**Which biaxial strain in the (001) plane gives TiGa (P4/mmm) the wanted volume per atom**

The volume per atom of TiGa (P4/mmm) should come to 16.15 Å³, within 0.04 Å³. The question is which biaxial strain in the (001) plane achieves this, and PBE calculations in GPAW settle it. Runs were possible at a fixed set of values, namely -2.4, -1.2, 0, +1.2 and +2.4 %.

The search begins at 0 %, which gives 15.80 Å³.
The result is too low. Basic physics says that stretching a crystal usually gives it more volume. This makes +1.2 % the sensible next setting. It returns 15.99 Å³.
Following a straight line through the last two points leads to about +2.2 %. The nearest setting on offer is +2.4 %, and it yields 16.16 Å³.
It lies within the tolerance of the target. No further run is needed.